This section determines the biaxial strain in the (001) plane for which the in-plane stress of Ag2Te (P2_1/c) is 0.84 GPa within 0.10 GPa. All runs use r2SCAN in VASP. Runs are available at -1.5, -0.75, +0.75 and +1.5 % and at no intermediate or further settings.

The first run, at +0.75 %, gives 0.55 GPa. Because more stretching needs more tensile stress, a value that is too low indicates which side to search. The next setting was +1.5 %, and the result was 1.05 GPa. Since +0.75 % and +1.5 % are neighbours and their results bracket 0.84 GPa without either falling within the tolerance, no setting satisfies the search. The nearest result, 1.05 GPa, belongs to +1.5 %. By linear interpolation the target would be reached at about +1.18 %.